**Screening crystals that contain oxygen by band gap**

The question is which of 11 crystals that contain oxygen reaches a band gap of 1.21 eV, within 0.10 eV. I compute the candidates one by one with LDA in GPAW 26.7.0. The calculations start from structures previously relaxed with PBEsol. For all candidates, the mean atomic mass is known in advance:

```
candidate           mean atomic mass (u)
SrW6O18 (P6/mmm)                    59.1
GaPb2SbO6 (P4/mmm)                  70.2
K2HgO2 (I4/mmm)                     62.2
AgAuRe2O8 (I-4)                     67.1
GeSn3O8 (P2)                        46.4
Nb2O5 (Pmmn)                        38.0
Mg2TiSiO6 (R3)                      22.1
Sr2ZrTiO6 (P4/mmm)                  41.0
HfTi2SnO8 (P2)                      43.4
Ba2NbBiO6 (Pmm2)                    67.3
AgAsO2 (C2)                         53.7
```

Earlier results for crystals that contain oxygen show that those with a higher mean atomic mass mostly have a smaller band gap. I used this to choose among the candidates.

Starting with Sr2ZrTiO6, I obtain a band gap of 1.79 eV. To bring the value down, I pick GeSn3O8, with a higher mean atomic mass (46.4 u), and get 1.20 eV. So this crystal is the one I was looking for, found after two runs.